Search over pressure for the shortest interatomic distance of Mo (bcc)

At which pressure does the shortest interatomic distance of Mo (bcc) reach 2.688 Å, within 0.001 Å? Calculations with LDA in the unnamed plane-wave code answer this. Values are available at -2, 0, 2.1 and 4.5 GPa. Other settings have no entries.

The search begins at 0 GPa, with a result of 2.695 Å. Because pressure usually brings the atoms closer together, a value that is too high calls for a move to 4.5 GPa. The run with 4.5 GPa gives 2.681 Å. By a straight line through the last two points, the target lies at about 2.2 GPa. Nearest setting: 2.1 GPa. Result: 2.688 Å. This matches the target of 2.688 Å within the tolerance. The search stops after three runs.